**Finding a crystal among crystals that contain aluminium that has the wanted density**

To find a density of 9.13 g/cm³ within 0.10 g/cm³ among 12 crystals that contain aluminium, we calculated the candidates one at a time with rVV10 in VASP. The table below gives the known mean atomic mass of each candidate.

| candidate | mean atomic mass (u) |
|---|---|
| YAlN2 (P4/mmm) | 35.98 |
| AlBP2 (P3m1) | 24.93 |
| Al2Cu (P2_1/m) | 39.17 |
| Al4CoNi3 (P4/mmm) | 42.87 |
| TiAl3N4 (P-43m) | 23.11 |
| AlGa3P4 (Cm) | 45.01 |
| Al2InP3 (P3m1) | 43.62 |
| Ta2Al3Cu (R-3m) | 84.40 |
| AlB2N3 (Fmm2) | 15.10 |
| AlBCS (P3m1) | 20.47 |
| VAl (WC type) | 38.96 |
| AlB3As2N2 (Pmm2) | 29.66 |

For crystals that contain aluminium, earlier results point to a rule: a higher mean atomic mass usually means a higher density. That guides the choice of candidates.

The first candidate is YAlN2, with a density of 4.79 g/cm³.

That is too low, so next comes a crystal with a higher mean atomic mass: AlGa3P4, at 45.01 u. It gives 3.54 g/cm³.

Against the rule of thumb, AlGa3P4 moved the result away from the target. The mean atomic mass clearly isn't the whole story, so the search goes on. Since that is too low, we pick Ta2Al3Cu, whose mean atomic mass is higher at 84.40 u. Its result is 9.19 g/cm³.

That matches the target of 9.13 g/cm³, so the search ends here.